This section searches for the pressure that brings the lattice parameter a of LiAgSi2B2 (P-3m1) to 3.3808 Å, to within 0.0020 Å, using WC calculations in GPAW. Calculations can be run only at the settings 0, 1.5, 3, 4.5 and 6 GPa, so the answer has to be taken from among these values.

Starting at 0 GPa, the calculation gives 3.4218 Å. It is known that pressure usually shortens the lattice parameters. As the value obtained so far is too high, the search moves to 1.5 GPa, and the result there is 3.4108 Å. Drawing a straight line through the two latest points puts the target at roughly 5.6 GPa. At 6 GPa, the nearest available setting, the result is 3.3819 Å. Since this falls within the tolerance, the search is complete after three runs.

The runs described so far are gathered below, listed in the order in which they were performed.

| pressure (GPa) | a (Å) |
|---|---|
| 0 | 3.4218 |
| 1.5 | 3.4108 |
| 6 | 3.3819 |